# Search over biaxial strain in the (001) plane for the volume per atom of WSiGeO6 (P2)

At which biaxial strain in the (001) plane does WSiGeO6 (P2) have a volume per atom of 15.74 Å³? Tolerance 0.03 Å³. Runs use PET-MAD-S 1.6 in UPET. Settings are limited to -2, -1, 0, +1 and +2 %. Other values cannot be run.

First run at 0 %: 15.58 Å³.

The result is too low. From physics, stretching a crystal usually gives it more volume. So the search goes to +1 %. It gives 15.74 Å³. Close enough to 15.74 Å³. Search done after two runs.